Finding the share of Ga replaced by Al at which Ga3InAs4 (P-43m) reaches the wanted band gap

The question was what share of Ga replaced by Al brings the band gap of Ga3InAs4 (P-43m) to 0.65 eV, give or take 0.05 eV. I searched for the answer with r2SCAN+D3(BJ)-ATM in the unnamed plane-wave code. Of all the settings, only 0, 16.7, 83.3 and 100 % are open to me for runs.

The first calculation was at 16.7 %. It came out at 0.77 eV. That is too high, and from one run I couldn't tell which way to go, so I tried 83.3 % next. It gave 1.43 eV. A linear estimate from the two latest runs gives about 5 %. The nearest available setting is 0 %, and there the result was 0.64 eV. This meets the target of 0.65 eV within the tolerance, and I ended the search after three runs.

Listed in the order I made them, these are all the runs mentioned above.

| share replaced (%) | band gap (eV) |
|---|---|
| 16.7 | 0.77 |
| 83.3 | 1.43 |
| 0 | 0.64 |